Question: which of 11 crystals of space group P3m1 has a maximum zone-centre phonon frequency without LO shift of 248.2 cm⁻¹, within 30.0 cm⁻¹? The maximum zone-centre phonon frequency without LO shift is calculated for one candidate at a time, with PBE+D3 in CP2K. Listed below is the mean atomic mass of every candidate, known in advance.

| candidate | mean atomic mass (u) |
|---|---|
| Ga2InSbP2 | 73.00 |
| HgCdSe2 | 117.74 |
| CdZnS2 | 60.48 |
| AlIn3SbAs3 | 89.75 |
| GaInAsN | 68.37 |
| LuBiO3 | 86.39 |
| GaIn2Sb3 | 110.77 |
| In2SbP | 95.59 |
| InBPN | 42.65 |
| AlTlAsP | 84.31 |
| BaGaGeH | 70.17 |

Choice of candidate uses a trend from earlier results: among crystals of space group P3m1, those with a higher mean atomic mass mostly have a lower maximum zone-centre phonon frequency without LO shift.

1. Starting with InBPN, the maximum zone-centre phonon frequency without LO shift comes out at 918.0 cm⁻¹.
2. To bring the value down, In2SbP is chosen (mean atomic mass 95.59 u, higher). Result: 288.4 cm⁻¹.
3. Since the value is too high, a crystal with a higher mean atomic mass is chosen next. This is GaIn2Sb3, with 110.77 u, and it gives 212.5 cm⁻¹.

Stopping here. Between 95.59 u and 110.77 u is where the mean atomic mass of the wanted crystal should be, judging by the results and the search rule, yet every remaining candidate falls outside that range. GaIn2Sb3 came closest, with 212.5 cm⁻¹. The target was 248.2 cm⁻¹.